Our aim is to tune the biaxial strain in the (001) plane until the in-plane stress of MnFe2Ni5Pd4 (Pmm2) equals -4.22 GPa within 0.40 GPa, with every step computed using PET-OMat-S in UPET 0.3.1. For this question we are restricted to runs at -2, -1, +1 and +2 %.

A first calculation at +1 % returns 1.92 GPa. The result up to this point is too high. It is known that more stretching needs more tensile stress, so the setting has to be shifted accordingly, and with -1 % the calculation gives -2.20 GPa. If the last two results are joined by a straight line, the target falls at about -2.0 %. The closest setting on offer is -2 %, which gives -4.37 GPa. That is within the tolerance around the target of -4.22 GPa, which brings the search to an end.